Which of the crystals of two elements has the wanted mean nearest-neighbour distance

Which of 11 crystals of two elements has a mean nearest-neighbour distance of 2.3403 Å, within 0.0300 Å? We calculate the mean nearest-neighbour distance for one candidate at a time, using PBEsol in Quantum ESPRESSO 7.5.

The mean atomic mass is already known for every candidate. It is listed below.

```
candidate   structure  mean atomic mass (u)
ZnCd3      Cu3Au type                100.65
Li2Sn5         P4/mbm                 86.78
SiSe2          rutile                 62.01
NiSe              R3m                 68.83
Nb5Mo3            R32                 94.05
BiCl3       ReO3 type                 78.83
Nb3Au5          Im-3m                157.95
PtAs2            Pa-3                114.97
SiO2         P4_32_12                 20.03
NiCu        NiAs type                 61.12
CoTe        NiAs type                 93.27
```

A trend from earlier results guides the choice. Among crystals of two elements, those whose mean atomic mass is higher mostly have a mean nearest-neighbour distance that is larger.

The first candidate is CoTe, which gives 2.5898 Å.

The value is above the target. We therefore choose NiSe, which has a lower mean atomic mass of 68.83 u, and obtain 2.3409 Å.

That value is near enough to the target, and we stop here with this crystal.